**Selecting from films with (010) faces by ionisation energy**

Which of 16 films with (010) faces has an ionisation energy of 4.742 eV within 0.200 eV? The ionisation energy is calculated with LDA in SIESTA, one candidate at a time. Structural relaxation was carried out beforehand with PBE.

Values of band gap for all candidates, taken from earlier calculations, are as follows.

| candidate | crystal structure | film | band gap (eV) |
|---|---|---|---|
| Ca4AsPI2(010) | C2/m | 8.7 Å | 1.5 |
| Y2Sc3AlN6(010) | C2/m | 9.7 Å | 0.7 |
| Ba2Sn(010) | Pnma | 11.4 Å | 0.4 |
| GaIn5As6(010) | Cm | 6.5 Å | 0.6 |
| Li2TaNbO6(010) | Amm2 | 10.0 Å | 2.8 |
| ZrO2(010) | Pca2_1 | 15.3 Å | 3.2 |
| AlGa2SbAs2(010) | Cm | 6.3 Å | 0.2 |
| Ga3SbAs2(010) | Imm2 | 12.6 Å | 0.5 |
| ZrHfO4(010) | P2_1/m | 7.2 Å | 3.5 |
| GaAlSb2(010) | Cm | 4.4 Å | 1.2 |
| Sc2AlInN4(010) | C2/m | 6.4 Å | 0.5 |
| Si2Ge2SnC(010) | Cm | 7.4 Å | 0.3 |
| Cd2HgTe2Se(010) | Imm2 | 6.9 Å | 1.2 |
| Li2AlGaO4(010) | C2/m | 4.3 Å | 1.9 |
| Al2SbP(010) | Cm | 10.4 Å | 0.7 |
| Al6SbAs4P(010) | Cm | 12.3 Å | 0.9 |

Earlier results for films with (010) faces show that those with a larger band gap mostly have a higher ionisation energy, which guides the choice.

1. Al6SbAs4P(010) comes first and gives 5.279 eV.
2. Too high. The next candidate has a smaller band gap: Ga3SbAs2(010), at 0.5 eV, gives 4.749 eV.

This result is within tolerance of the target, so this is the crystal sought.